Using VASP with r2SCAN, we search for the share of Pd replaced by Pt at which the mean nearest-neighbour distance of Pd4SiGe3 (I4mm) equals 2.5195 Å to within 0.0010 Å. Keep in mind that runs are possible at 0, 25, 50, 75 and 100 % and at no other settings.

We begin at 25 %, which gives 2.5165 Å. Since the result is too low and one run does not show which way to move, a second run follows at 50 %. It yields 2.4919 Å. That step moved us away from the target. The next run is therefore at 0 %, on the other side, and gives 2.5198 Å. That lies close enough to the target of 2.5195 Å, and the search is complete after three runs. An interpolation between the runs places 2.5195 Å exactly at about 2.3 %.